Matching a required density among crystals of three elements

Here the task is to find, among 12 crystals of three elements, a crystal with a density of 10.71 g/cm³, within 0.30 g/cm³. The density is calculated in VASP 6.6.1 with r2SCAN, candidate by candidate. Below, each candidate is listed with its mean atomic mass, which is already known.

```
candidate  structure  mean atomic mass (u)
Zr4HfO10        R-3m                 46.89
Cr2AlC      P6_3/mmc                 35.75
Rb2CaH4       I4/mmm                 30.72
BiVO4       I4_1/amd                 53.99
B2PN           P-3m1                 16.65
V2PC        P6_3/mmc                 36.22
Ru2SiGe        P-3m1                 75.71
LaNi4Au        P-6m2                 95.11
Rb2CoF6        Fm-3m                 38.21
Na6ZnSe4      P6_3mc                 47.20
AgPd2Sn      Heusler                109.86
Cu3SbSe4        Pmm2                 78.54
```

Previous results for crystals of three elements show mean atomic mass and density rising mostly together, those with a higher mean atomic mass having a higher density. This guides the selection.

The first candidate is Cr2AlC, whose density comes out as 5.43 g/cm³.

This is too low, so a crystal with a higher mean atomic mass comes next: LaNi4Au, with a mean atomic mass of 95.11 u. It gives 10.16 g/cm³.

A linear estimate from the last two results places the target near a mean atomic mass of 102.01 u. The closest remaining candidate is AgPd2Sn, at 109.86 u, which yields 10.88 g/cm³.

This crystal is therefore the one sought, and the search ends.